# Searching films with (110) faces for a chosen surface energy

There are 11 films with (110) faces to choose from. We want one whose surface energy is 2.018 J/m², to within 0.070 J/m². The surface energy is calculated for each candidate in turn, with GPAW 26.7.0 at the PBEsol level. Earlier calculations give the mean nearest-neighbour distance of each candidate. The table below lists them.

| candidate | crystal structure | film | mean nearest-neighbour distance (Å) |
|---|---|---|---|
| ZnCdTe2(110) | I-42d | 4.4 Å | 2.6055 |
| Fe2CoRh(110) | P4/mmm | 4.1 Å | 2.3836 |
| LiSc(110) | P4/mmm | 12.5 Å | 2.9376 |
| V2ZnAl(110) | P4/mmm | 9.1 Å | 2.5540 |
| Si2C(110) | Imma | 7.6 Å | 1.7854 |
| HfCo2Si(110) | P4/mmm | 5.9 Å | 2.4313 |
| InAuSn2(110) | P4/mmm | 4.8 Å | 2.9941 |
| GaB2As3(110) | Cmc2_1 | 5.4 Å | 2.0946 |
| InP(110) | zinc blende | 16.6 Å | 2.5278 |
| Cs2NaScI6(110) | Fm-3m | 8.4 Å | 3.0786 |
| ZrO2(110) | I4_1/amd | 5.7 Å | 1.9537 |

Earlier results for films with (110) faces show a trend. Those with a larger mean nearest-neighbour distance mostly have a lower surface energy. We use this to guide the choice.

We start with Fe2CoRh(110). The result is 2.342 J/m².

Too high. We move to a larger mean nearest-neighbour distance and try V2ZnAl(110) (2.5540 Å). The result is 2.061 J/m².

This crystal meets the target of 2.018 J/m² within the tolerance. We stop here, after two runs.